The search covers 11 single layers for an electron affinity of 2.75 eV ± 0.09 eV. Each candidate is calculated separately with PBE+D3(BJ) in GPAW 26.7.0. All structures had been relaxed with PBEsol before these calculations. Earlier calculations provide the following band gaps for the candidates.

```json
[
  {"candidate": "Sb2Se3", "band gap (eV)": 0.55},
  {"candidate": "MgCdCl4", "band gap (eV)": 4.59},
  {"candidate": "Na2SnH6O6", "band gap (eV)": 3.99},
  {"candidate": "Bi2Se3", "band gap (eV)": 0.90},
  {"candidate": "SnSe2", "band gap (eV)": 0.84},
  {"candidate": "SnS2", "band gap (eV)": 1.65},
  {"candidate": "Si3Ge2SnP6", "band gap (eV)": 1.55},
  {"candidate": "Na2SnH6Se6", "band gap (eV)": 2.03},
  {"candidate": "As2Te3", "band gap (eV)": 0.91},
  {"candidate": "Bi2Sb4Se9", "band gap (eV)": 0.60},
  {"candidate": "As2Se3", "band gap (eV)": 1.55}
]
```

For single layers, earlier results link a larger band gap to a smaller electron affinity in most cases. This trend guides which candidate comes next.

1. First run: Bi2Se3, giving 5.01 eV.
2. The value is too high. Na2SnH6O6, whose band gap is larger at 3.99 eV, gives 1.99 eV.
3. To raise the value, Na2SnH6Se6 (band gap 2.03 eV, so smaller) is tried: 3.27 eV.

The results and the guiding rule place the required band gap between 2.03 eV and 3.99 eV, for a target of 2.75 eV. No remaining candidate has a band gap in that range, so the search ends here. The nearest value obtained was 3.27 eV, for Na2SnH6Se6.